The goal was to identify which of 12 films with (010) faces has a minimum direct gap of 1.49 eV to within 0.10 eV. For this purpose, the minimum direct gap was calculated with PBE in VASP, one candidate after another. The following table gives, for each candidate, the mean nearest-neighbour distance known from earlier calculations.

```
candidate,crystal structure,film,mean nearest-neighbour distance (Å)
As2Te2S(010),C2/m,3.9 Å,2.495
InSbTe3(010),Cc,16.3 Å,2.835
AlAgSeS(010),Cc,8.3 Å,2.369
ZrHfO4(010),P2_1/m,7.2 Å,2.021
Sc2BiN3(010),Immm,7.2 Å,2.283
YTaO4(010),C2/c,5.5 Å,1.926
Sc3Al2N5(010),Immm,6.6 Å,2.118
AlGaInAs3(010),Imm2,8.3 Å,2.506
ZnCd3Te2Se2(010),Cm,6.6 Å,2.608
AlBN2(010),Cm,6.7 Å,1.553
Ga4As3P(010),Cm,4.0 Å,2.380
Y2ScNbO7(010),Cm,4.8 Å,1.950
```

Earlier results for films with (010) faces link a larger mean nearest-neighbour distance to a smaller minimum direct gap in most cases, and this tendency served as a guide in choosing among them.

The search started with AlBN2(010), whose minimum direct gap comes out as 1.91 eV. The value exceeds the target, and we therefore selected YTaO4(010), whose mean nearest-neighbour distance of 1.926 Å is larger. Its calculation gives 4.04 eV. The value for YTaO4(010) departs further from the target, against the expected trend, so the mean nearest-neighbour distance evidently does not determine the outcome on its own. We nevertheless continued the search. As the value lies above the target, the search continued with ZnCd3Te2Se2(010), which has a larger mean nearest-neighbour distance of 2.608 Å and gives 1.49 eV. This crystal is therefore the one sought, and the search ended after three runs.